**Screening films with (10-11) faces by ionisation energy**

Which of these 11 films with (10-11) faces reaches an ionisation energy of 5.7 eV, to within 0.1 eV? To find out, we run PBE calculations in Quantum ESPRESSO 7.5, one crystal after another.

Earlier calculations give the band gap of all candidates, collected in the following table.

```
candidate,crystal structure,film,band gap (eV)
Li2SnN2(10-11),P-3m1,10.1 Å,1.278
Li6TeO6(10-11),R-3,10.0 Å,2.724
ZnSnO3(10-11),R-3,8.8 Å,1.218
Li3Bi(10-11),P6_3/mmc,11.2 Å,0.590
Rb2O(10-11),R-3m,18.2 Å,0.272
Na2Nb2SO5(10-11),–,"9 Å, S at the surface",2.820
Sc2O3(10-11),R-3c,8.9 Å,3.553
Sb(10-11),R-3m,3.6 Å,0.252
Na2Nb2SeO5(10-11),–,"9 Å, Se at the surface",2.464
LaI3(10-11),P6_3/m,8.0 Å,2.349
In2S3(10-11),R-3c,5.5 Å,1.381
```

Previous results for films with (10-11) faces show ionisation energy mostly increasing with band gap, so the candidates are chosen with that in mind. We start with Na2Nb2SeO5(10-11), which gives 6.2 eV. Too high, so we pick a candidate with a smaller band gap. LaI3(10-11) has 2.349 eV and gives 5.6 eV. That matches 5.7 eV within the tolerance, so this crystal is the one, found after two runs.